A worked example: the volume per atom of FeS (P4/nmm) as a function of the biaxial strain in the (001) plane

In this example, the question is at which biaxial strain in the (001) plane the volume per atom of FeS (P4/nmm) reaches 15.391 Å³, within 0.010 Å³. To answer it, we run calculations with PBE+D3(BJ) in VASP. You cannot pick any value you like here. Runs are possible at -1, -0.5, 0, +0.5 and +1 %, and at no other settings.

At 0 %, the first run comes out at 15.434 Å³. So far the value is too high. Since stretching a crystal usually gives it more volume, the next setting should lie on the side this points to, so we try −0.5 %. It gives 15.359 Å³. Neighbouring settings −0.5 % and 0 % bracket the target of 15.391 Å³, yet neither comes within the tolerance, so no setting works here. Of the two, −0.5 % comes closest, giving 15.359 Å³. Drawing a straight line between the two results, we would reach the target at about −0.29 %.